## Which of the crystals that contain tin has the required volume per atom?

We are given 15 crystals that contain tin and wish to find one whose volume per atom lies within 0.8 Å³ of 22.8 Å³. The volume per atom is computed for a single candidate at a time, with PBEsol in the unnamed code. For every candidate the mean atomic mass is known beforehand, as listed here.

```
candidate      structure  mean atomic mass (u)
Pt3Sn         Cu3Au type                 176.0
Ni3Sn2              Pnma                  82.7
Cu2Sn        cubic Laves                  81.9
SnTe           rock salt                 123.2
SiGe3SnPb2C         Amm2                  98.9
YTiSn             P4/nmm                  85.2
InSn2                 P2                 117.4
SnTe                 R3m                 123.2
W3GeSn2O15            Cm                  52.5
Ge5SnN8              I-4                  42.4
NiSn           NiAs type                  88.7
RbSn2AsBr2         P-6m2                  92.9
Ti12TlCd2Sn        P-6m2                  70.1
SrSnTe3         P6_3/mmc                 117.8
SnC7               P-43m                  25.3
```

In earlier results for crystals that contain tin, those with a higher mean atomic mass have mostly had a larger volume per atom, so we choose candidates with this in mind.

1. The search opens with Cu2Sn, which gives 15.1 Å³.
2. The target has not been reached, and so the next choice is InSn2, with a higher mean atomic mass (117.4 u). This gives 26.7 Å³.
3. Drawing a straight line through the two most recent results, we expect the target near a mean atomic mass of 105.5 u. The closest remaining candidate is SiGe3SnPb2C, at 98.9 u, which yields 24.5 Å³.
4. From a linear estimate, a mean atomic mass of about 84.6 u should hit the target. Of the remaining crystals, YTiSn is closest at 85.2 u, and its result is 23.3 Å³.

This is the crystal we were looking for, so the search ends here.